## A search among crystals that contain cadmium for a given Debye temperature

The aim is to identify, among 13 crystals that contain cadmium, one with a Debye temperature of 200.4 K within 6.0 K. The candidates are calculated one after the other with PBEsol in the unnamed plane-wave code.

The table below lists the mean nearest-neighbour distance of the candidates, as obtained in earlier calculations.

```
candidate      structure  mean nearest-neighbour distance (Å)
CdCu2SiTe4          Aem2                                 2.55
Be4CdSe4S           Imm2                                 2.24
Be2Cd2Te3Se           C2                                 2.42
Cd5HgSeS5           P31m                                 2.53
Cd4SeS3             P3m1                                 2.53
ZnCd5Se3S3          P3m1                                 2.51
K4CdP2              R-3m                                 2.89
Al4CdAs4S            R3m                                 2.43
Al3GaCd4As4S4        R3m                                 2.40
MgCdTe2            P-3m1                                 2.98
YCdBrO2           P2_1/m                                 2.29
MnCd2Re5Ge4         Cmmm                                 2.59
Cd2Ge2AsP3            C2                                 2.40
```

The selection makes use of the observation, from earlier results for crystals that contain cadmium, that a larger mean nearest-neighbour distance is mostly accompanied by a lower Debye temperature. The search begins with YCdBrO2, and its Debye temperature is found to be 227.6 K. This result is too high, so a crystal with a larger mean nearest-neighbour distance is taken next: Al3GaCd4As4S4, with a mean nearest-neighbour distance of 2.40 Å. It gives 291.0 K. Against the expectation from the rule of thumb, the value for Al3GaCd4As4S4 lies further from the target. It follows that the mean nearest-neighbour distance is not all that matters, and further candidates are examined. To lower the result, a crystal with a larger mean nearest-neighbour distance is required, and MnCd2Re5Ge4, with 2.59 Å, is selected. It gives 344.5 K. For MnCd2Re5Ge4, the result departs from the target instead of approaching it. The mean nearest-neighbour distance therefore cannot be the sole guide, and the search goes on. Since the value exceeds the target, a candidate with a larger mean nearest-neighbour distance is chosen, namely MgCdTe2 (2.98 Å). The calculation yields 170.3 K. If the last two results are joined by a straight line, the target corresponds to a mean nearest-neighbour distance of about 2.91 Å. Among the remaining crystals, K4CdP2, at 2.89 Å, lies nearest. It yields 200.3 K. Since this value lies within the tolerance, the crystal is identified as the one that was sought, five runs having been made in all.